I ran PBE in CP2K to find the biaxial strain in its plane at which GaInSe2 (single layer) reaches a mean nearest-neighbour distance of 2.594 Å. The tolerance was 0.001 Å. At the moment the only settings I can compute are -0.75, 0, +0.75 and +1.5 %.

I started at +0.75 %. That gives 2.609 Å.

The current value is too high. The relevant fact here is that stretching a crystal usually moves its atoms apart. Following it, the next setting is −0.75 %. That run gives 2.594 Å. At −0.75 % I get 2.594 Å, which is within tolerance. That ends the search after two runs.